### Adjustment of strain along [1-100] under uniaxial stress toward a set transverse strain for SrAl2GaSi (P-3m1)

This search sought the strain along [1-100] under uniaxial stress giving SrAl2GaSi (P-3m1) a transverse strain of 0.313 %, within 0.060 %. All runs used r2SCAN with VASP 6.6.1. Runs were possible only at -2, -1, +1 and +2 %.

The first run, at -2 %, gave 0.676 %. It is known that a crystal that is stretched in one direction usually shrinks across it. Because the current value was too high, +1 % was chosen next. It gave -0.318 %. The last two results, joined by a straight line, pointed to about -0.9 %. The nearest setting was -1 %, which gave 0.343 %. This was close enough to 0.313 % to end the search. In total it took three runs.